Selecting from crystals that contain aluminium by longitudinal speed of sound

The task is to find which of 16 crystals that contain aluminium has a longitudinal speed of sound of 5.962 km/s, within 0.200 km/s. The longitudinal speed of sound is calculated for one candidate at a time, with HISS in the unnamed plane-wave code.

Earlier calculations provide the volume per atom for each of the candidates, which we collect in the table below.

```
candidate      structure  volume per atom (Å³)
Mg2AlAgSe4         I-42m                  25.4
TiAlPt2           P4/mmm                  14.5
AlAg             WC type                  16.6
Y3AlO              Pm-3m                  20.9
Li2Al2SeS3            C2                  20.4
Al3BAs2P2           Fmm2                  18.9
TiAlAg2           P4/mmm                  16.9
Zn2AlAgTe4         I-42m                  29.5
Zn2AlAuTe4         I-42m                  29.1
Al2Cu2SeS3            C2                  19.3
AlB3As2P2           Fmm2                  14.5
NaZn2AlTe4         I-42m                  31.1
Al2Ru               Fddd                  13.5
Al2Ru               Cmcm                  13.5
Al2Co       antifluorite                  14.4
BaMgAl3            I-4m2                  25.0
```

For crystals that contain aluminium, earlier results indicate that the volume per atom and the longitudinal speed of sound mostly move in opposite directions, with a larger volume per atom going with a lower longitudinal speed of sound. We let this guide the search.

1. Li2Al2SeS3 is calculated first, and its longitudinal speed of sound is 5.736 km/s.
2. Since the result is below the target, we turn to a crystal with a smaller volume per atom, namely Al2Cu2SeS3 (19.3 Å³). It gives 5.799 km/s.

This is the crystal we were looking for, so the search ends here after two runs.